**The mean nearest-neighbour distance of VCrSe2 (C2/m) as a function of biaxial strain in the (001) plane, with a search for a target value**

At which biaxial strain in the (001) plane does the mean nearest-neighbour distance of VCrSe2 (C2/m) reach 2.5841 Å, within 0.0006 Å? I answer this with PBE calculations in VASP 6.6.1. Only the settings -1, 0, +1 and +2 % can be calculated here.

My first run is at 0 % and yields 2.5762 Å. The value so far is too low. Since stretching a crystal usually moves its atoms apart, I moved to +1 %, which gave 2.5806 Å. A straight line through the last two runs reaches the target at about +1.8 %. The nearest available setting is +2 %, which gives 2.5842 Å. That is close enough to the target of 2.5841 Å, and the search ends here.